Calculations with PBEsol, performed in GPAW 26.7.0 for one candidate at a time, are used to find which of 15 crystals that contain germanium has a minimum direct gap of 1.909 eV to within 0.100 eV. The crystal structures used in these calculations had previously been relaxed with PBE. For all candidates, the mean atomic mass is available in advance, as shown below.

| candidate | mean atomic mass (u) |
|---|---|
| GeO2 (C2/c) | 35 |
| Si7GeSn2 (Cm) | 51 |
| Si2Ge3PbN8 (Pm) | 42 |
| Si2GeSnO8 (Pmmm) | 31 |
| Sc2GeTe4 (I-4m2) | 96 |
| SiGeSn2O8 (R3m) | 39 |
| ZrGeO4 (Pmmm) | 38 |
| GePSe3 (P2_1/c) | 68 |
| Hf3GeO8 (P-43m) | 61 |
| KNaGeAs2 (Ima2) | 57 |
| Si4GeC5 (Cm) | 25 |
| Ge3N4 (I-43d) | 39 |
| Sc2GeTe2Se2 (Imm2) | 82 |
| GeSn2Te2Se (P3m1) | 107 |
| Si7GeC8 (P3m1) | 23 |

The choice of candidates is guided by earlier results for crystals that contain germanium, in which a higher mean atomic mass mostly accompanies a smaller minimum direct gap. ZrGeO4 is calculated first. Its minimum direct gap is 0.762 eV. The value is below the target. A lower mean atomic mass is therefore sought, and Si7GeC8 (23 u) is calculated next, giving 3.218 eV. A linear estimate from the two latest results gives a mean atomic mass of approximately 31 u. Of the candidates not yet calculated, Si2GeSnO8 lies nearest at 31 u, and it yields 1.953 eV. It is thus the crystal that was sought, and the search ends here.